## Solution sheet: biaxial strain in the (001) plane and the in-plane stress of K4NaCl5 (C2/m)

We look for the biaxial strain in the (001) plane that brings the in-plane stress of K4NaCl5 (C2/m) to 0.64 GPa. A deviation of 0.07 GPa is allowed. The method is PBE, in GPAW. Runs are possible only at -2, -1, +1 and +2 %.

First run: +1 %. Result: 0.33 GPa. At this point the value is too low. The next setting follows from a known fact: more stretching needs more tensile stress. So we take +2 %. This gives 0.64 GPa. This is within the tolerance of the target value. We stop here after two runs.